For InAlN2 (P3m1), a mean nearest-neighbour distance of 1.9433 Å is wanted, with a tolerance of 0.0020 Å. The share of Al replaced by Ga is changed from run to run, and the mean nearest-neighbour distance is calculated each time with LDA in Quantum ESPRESSO. The choice of settings is limited, since a run can be set up only at 0, 33.3, 66.7 and 100 %.

The search is started at 66.7 %, where 1.9516 Å is obtained.

Since the value is too high and the right direction is not yet known, a second run is made at 33.3 %. This gives 1.9443 Å.

The target is therefore met within the tolerance, and the search ends here after two runs.